# Finding the strain along [0001] under uniaxial stress that gives Ba3AsPO8 (R3m) the wanted minimum direct gap

Using GPAW 26.7.0 with GLLB-SC, I searched for the strain along [0001] under uniaxial stress at which the minimum direct gap of Ba3AsPO8 (R3m) comes to 7.742 eV, within 0.007 eV. The geometries used here were relaxed with r2SCAN first. Calculations were possible at 0, +1.5, +3 and +4.5 %, and at no other settings.

The first calculation, at 0 %, gives 7.842 eV.

The value from the first run is too high, and that run used the end setting of the range. So the only settings worth trying are on the opposite side. With +3 % the result is 7.742 eV.

This one is inside the tolerance, and the search ends with two runs.